The aim is to identify, among 12 crystals that contain zinc, a crystal with a formation energy within 0.0500 eV/atom of -0.2557 eV/atom. The formation energy is obtained with rev-vdW-DF2 in VASP for a single candidate at a time. Listed below is the mean nearest-neighbour distance of each candidate, as found in earlier calculations.

| candidate | structure | mean nearest-neighbour distance (Å) |
|---|---|---|
| ZnGa2S4 | I-42m | 2.3125 |
| HfZnGa2O6 | P-6m2 | 1.9846 |
| ZnCu2SnO4 | I4mm | 1.9984 |
| ZnGa2S4 | R3m | 2.3216 |
| ZnGeO2 | Cmc2_1 | 1.9099 |
| ZnPbS2 | R3m | 2.4704 |
| ZnCu2Pd | Heusler | 2.5720 |
| ScZnTlC2 | P-4m2 | 2.2902 |
| ZnPb2O3 | P4/nmm | 2.2335 |
| ZnPtO2 | P4/nmm | 2.0615 |
| ZnSnS2 | P4mm | 2.5101 |
| Zn2SeS | Amm2 | 2.4829 |

Among crystals that contain zinc, a larger mean nearest-neighbour distance has generally gone together with a higher formation energy in earlier results, and the search makes use of this. Starting with ZnPbS2, one obtains a formation energy of -0.5891 eV/atom. This is too low, so a crystal with a larger mean nearest-neighbour distance is taken next: ZnCu2Pd, whose mean nearest-neighbour distance is 2.5720 Å. It gives -0.1623 eV/atom. The last two results, joined by a straight line, suggest a mean nearest-neighbour distance of about 2.5498 Å. Among the candidates not yet calculated, ZnSnS2 (2.5101 Å) is closest. It gives -0.4009 eV/atom. The search ends without a match. From the results so far and the rule that guided the search, the wanted crystal should have a mean nearest-neighbour distance between 2.5101 Å and 2.5720 Å. None of the untried candidates falls in that range. The closest result was that of ZnCu2Pd, at -0.1623 eV/atom.